### Finding the wanted effective hole mass among crystals that contain hafnium

You want to know which of 15 crystals that contain hafnium comes to an effective hole mass of 1.28 mₑ, give or take 0.07 mₑ. I work through them one at a time with PBE in VASP.

Earlier calculations give the band gap for each candidate, listed below.

```
candidate,structure,band gap (eV)
Sr3HfTi2O9,P4/mmm,1.75
HfAl2PbO6,R32,2.41
ZrHfSi8C10,Cm,0.77
Mg4HfN4,P-43m,2.29
HfSeS,R3m,0.34
Hf3Ti3N8,Imm2,0.85
LaHfNO2,Pmma,1.38
Hf3Ge3N8,P-6,1.50
HfSnS4,I-4,1.52
HfSi2SnO8,P-1,2.57
HfTiO4,P2_12_12,2.61
HfTi2Ge3O9,P4mm,1.49
ZrHf2TiO8,I-42m,3.32
Hf2VAlO8,I-4,1.70
HfSiGe4N8,C2/m,0.89
```

The choice follows a trend from earlier results for crystals that contain hafnium: a larger band gap mostly comes with a larger effective hole mass. HfSnS4 goes first, at 1.47 mₑ. The value is too high. Next is LaHfNO2, with a smaller band gap of 1.38 eV, and it gives 0.62 mₑ. That is too low, so I take a crystal with a larger band gap next: Hf3Ge3N8, whose band gap is 1.50 eV. It gives 1.33 mₑ. This lies within the tolerance, so the search ends with this crystal after three runs.